# InSn (Cmme): adjusting the pressure to reach a set mean nearest-neighbour distance

Suppose we need InSn (Cmme) with a mean nearest-neighbour distance of 3.1901 Å, within 0.0010 Å. Which pressure achieves this? Calculations with r2SCAN in the unnamed plane-wave code will tell. Calculations are available only at the following settings: 0, 0.5, 1 and 1.5 GPa.

To start, we try 0 GPa, which gives 3.2005 Å.

Physics tells us that pressure usually brings the atoms closer together. With the current value too high, the search moves to 0.5 GPa, which gives 3.1906 Å.

Here the result meets the target within the tolerance, and the search is complete after two runs.